Screening crystals of space group R-3m by Fermi velocity

We search 13 crystals of space group R-3m for a Fermi velocity of 5.773 ×10⁵ m/s within 0.300 ×10⁵ m/s, calculating each candidate separately with PW91 in FLEUR. The calculations start from structures already relaxed with PBE. Below, we list the mean atomic mass that is already known for each candidate.

```json
[
  {"candidate": "AlInTe2", "mean atomic mass (u)": 99.25},
  {"candidate": "GaInTe2", "mean atomic mass (u)": 109.94},
  {"candidate": "LiGaTe2", "mean atomic mass (u)": 82.97},
  {"candidate": "ZnCoO2", "mean atomic mass (u)": 39.08},
  {"candidate": "TiWN2", "mean atomic mass (u)": 64.93},
  {"candidate": "HfNb", "mean atomic mass (u)": 135.70},
  {"candidate": "LiTiS2", "mean atomic mass (u)": 29.73},
  {"candidate": "Cu3Rh", "mean atomic mass (u)": 73.39},
  {"candidate": "SnPb", "mean atomic mass (u)": 162.95},
  {"candidate": "Hg2SeS", "mean atomic mass (u)": 128.05},
  {"candidate": "AlAuTe2", "mean atomic mass (u)": 119.79},
  {"candidate": "InAg2", "mean atomic mass (u)": 110.19},
  {"candidate": "ZrWN2", "mean atomic mass (u)": 75.77}
]
```

In earlier results, crystals of space group R-3m whose mean atomic mass is higher mostly show a Fermi velocity that is higher. The choice of candidates relies on this.

1. SnPb comes first and gives a Fermi velocity of 12.615 ×10⁵ m/s.
2. That is too high, so the next candidate has a lower mean atomic mass: ZrWN2, at 75.77 u. It gives 5.940 ×10⁵ m/s.

This crystal reaches the target of 5.773 ×10⁵ m/s within the tolerance, and the search stops.